We look for a crystal among 10 crystals that contain germanium whose refractive index is 2.783, within 0.030. The refractive index is calculated with PBEsol, using Quantum ESPRESSO 7.5, for one candidate after the other.

Earlier calculations give the band gap for every candidate, as shown in the following table.

| candidate | band gap (eV) |
|---|---|
| HfGe3O8 (P2/m) | 1.560 |
| HfSi4GeN8 (F-43m) | 2.952 |
| TiPdGe (half-Heusler) | 0.706 |
| MgGeN2 (R-3m) | 2.372 |
| GeC (zinc blende) | 1.529 |
| TiSi4GeN8 (F-43m) | 3.052 |
| Zn3Si2GeN6 (C2/m) | 1.551 |
| HfSiGe4N8 (R3m) | 1.908 |
| ZrGe3O8 (Cmmm) | 1.870 |
| CsRbGe2Br6 (Pm) | 2.991 |

Earlier results for crystals that contain germanium show that those with a larger band gap mostly have a lower refractive index. We use this to guide the choice of the next candidate.

For GeC, the first candidate, the calculated refractive index is 2.820. Since the result is above the target, we look for a larger band gap. HfGe3O8, at 1.560 eV, gives 2.160. Since the result is below the target, we look for a smaller band gap. Zn3Si2GeN6, at 1.551 eV, gives 2.705. The search ends without finding the crystal. As the rule guiding the search and the results so far suggest, its band gap should be between 1.529 eV and 1.551 eV. No candidate that has not yet been tried lies in this interval. Of the crystals computed, GeC gave the closest value, 2.820.